# Adjusting the pressure to set the minimum direct gap of Mg5Zn3S8 (R3m)

For Mg5Zn3S8 (R3m), the question is which pressure brings the minimum direct gap to 0.98 eV, within 0.01 eV. Runs with PBE in CP2K settle it. We are restricted to the settings 0, 2.5, 5 and 10 GPa, since these are the only ones for which calculations can be run.

The first run, at 0 GPa, gives 0.94 eV. A value that is too low at the very edge of the range leaves only one side to search. Of the settings on that side, 2.5 GPa comes next. It gives 0.98 eV. This is close enough to the target, and no further run is needed.